I wanted to find the share of Ga replaced by B at which AlGa2InP4 (Amm2) has a lattice parameter b of 7.02 Å, give or take 0.04 Å, and used PBEsol in the unnamed plane-wave code to get there. My runs are limited to 0, 25, 50, 75 and 100 %, with nothing in between.

My first run was at 0 %, which gives 7.85 Å.

With the first run placed at one end of the range of settings and its result too high, all remaining candidates lie on a single side. Among them, 50 % comes next, and it gives 7.49 Å.

That moves toward the target but falls short, so I pushed on to 100 %. The result is 7.03 Å.

Since this is within the tolerance, I ended the search here.